### A search over crystals that contain phosphorus for a given minimum direct gap

Which of the 8 crystals that contain phosphorus reaches a minimum direct gap of 1.9 eV, within 0.1 eV? The candidates are calculated in turn with PBE0, using PySCF. The geometries entering these calculations come from an earlier relaxation with PBEsol.

Each candidate's mean atomic mass is available beforehand and is shown in the table.

```json
[
  {"candidate": "BP", "structure": "zinc blende", "mean atomic mass (u)": 20.9},
  {"candidate": "AlBP2", "structure": "P-4m2", "mean atomic mass (u)": 24.9},
  {"candidate": "Ga2SbP", "structure": "P-4m2", "mean atomic mass (u)": 73.0},
  {"candidate": "InBPN", "structure": "P3m1", "mean atomic mass (u)": 42.7},
  {"candidate": "Al2SbP", "structure": "P-4m2", "mean atomic mass (u)": 51.7},
  {"candidate": "Al3SbAsP", "structure": "Cm", "mean atomic mass (u)": 51.4},
  {"candidate": "In2SbP", "structure": "P-4m2", "mean atomic mass (u)": 95.6},
  {"candidate": "AlP", "structure": "wurtzite", "mean atomic mass (u)": 29.0}
]
```

The choice is guided by earlier results for crystals that contain phosphorus, which show that those with a higher mean atomic mass mostly have a smaller minimum direct gap.

We begin with Al3SbAsP, which gives 2.1 eV.

Since the value lies above the target, Al2SbP follows, with its higher mean atomic mass of 51.7 u. It yields 1.9 eV.

The result falls within the tolerance, and the search among the crystals stops here after two runs.